**The pressure required for a chosen lattice parameter a in Ti2AlMoC2 (P6_3mc)**

In this exercise, the pressure is varied until the lattice parameter a of Ti2AlMoC2 (P6_3mc) equals 3.039 Å within 0.002 Å. The values are calculated with PBE using Quantum ESPRESSO 7.5. The search is restricted to the settings at which runs can be performed, namely 0, 2.5, 5 and 7.5 GPa.

Starting at 0 GPa, we obtain 3.051 Å.

Because pressure usually shortens the lattice parameters, a result that is too high tells us on which side of the current setting to look. The next run uses 5 GPa and yields 3.025 Å.

Drawing a straight line through the two most recent points, we expect the target at roughly 2.3 GPa. The closest setting we can use is 2.5 GPa. It gives 3.038 Å.

This value is close enough to 3.039 Å, and the search is complete after three runs.